## Lattice thermal conductivity at 300 K across crystals of three elements: finding a suitable candidate

Using PET-OMat-S+D3(BJ) in UPET 0.3.1, we calculate the lattice thermal conductivity at 300 K of 12 crystals of three elements one by one until we find a value within 0.80 W/(m K) of 15.76 W/(m K).

The transverse speeds of sound of the candidates, known from earlier calculations, are as follows:

```
candidate     structure  transverse speed of sound (km/s)
CsMgSb           P4/nmm                             1.670
GaInP2             P3m1                             2.878
LiZnAs     half-Heusler                             3.190
CuSi2P3            Imm2                             3.942
AlInAs2           P-4m2                             2.543
LaScO3            P-6m2                             2.927
Mg4ZnO5          I4/mmm                             5.157
Zn3CdO4            Pmm2                             2.364
CsZnSb            P-6m2                             1.892
In4SbP3           P-43m                             2.307
Zn2BeS3             R3m                             3.245
NbGaO4            I-4m2                             2.877
```

Earlier results for crystals of three elements show that those with a higher transverse speed of sound mostly have a higher lattice thermal conductivity at 300 K. We use this to guide the choice of the next candidate.

Starting with CuSi2P3, we obtain 21.01 W/(m K). Since the value is too high, the next choice is Zn2BeS3, whose transverse speed of sound of 3.245 km/s is lower. It yields 21.91 W/(m K). Zn2BeS3 went the wrong way, contrary to the rule of thumb. Clearly the transverse speed of sound does not decide everything here, and we carry on. To bring the value down toward the target, we try a lower transverse speed of sound. AlInAs2, at 2.543 km/s, gives 20.38 W/(m K). To bring the value down toward the target, we try a lower transverse speed of sound. In4SbP3, at 2.307 km/s, gives 15.45 W/(m K). That result is within the tolerance, so this crystal is the one sought.